The strain along [1-100] under uniaxial stress at which the volume per atom of NiPtTe2 (P-3m1) comes to 20.501 Å³, within 0.006 Å³, is sought. Calculations were performed with PBE in VASP 6.6.1. No settings other than -1.5, -0.75, 0, +0.75 and +1.5 % were considered in the calculations.

First, a run at 0 % is performed, giving 20.438 Å³. The next run used +0.75 %, which gave 20.467 Å³. This setting was chosen on the side indicated by physics, since stretching a crystal usually gives it more volume and the preceding value was too low. A straight line through the last two runs reaches the target at about +1.63 %. The nearest available setting is +1.5 %, which gives 20.497 Å³. This value lies within the tolerance, so the search was concluded after three runs.